### Strain along [110] under uniaxial stress as a route to a target band gap in SiO2 (rutile)

This search looks for the strain along [110] under uniaxial stress at which the band gap of SiO2 (rutile) equals 4.797 eV, to within 0.020 eV. All runs are done with PBE in VASP. The available settings are -1.2, 0, +1.2 and +2.4 %, and no others can be run.

The first run, at −1.2 %, gives 5.112 eV. An end setting was tried first, and the value it gave lies above the target. The remaining candidates are therefore all on one side. +1.2 % is next and yields 4.911 eV. Drawing a straight line through the last two results puts the target near +2.6 %. The next run is at +2.4 %, the nearest setting available, and gives 4.810 eV. This is within the tolerance. The search is complete.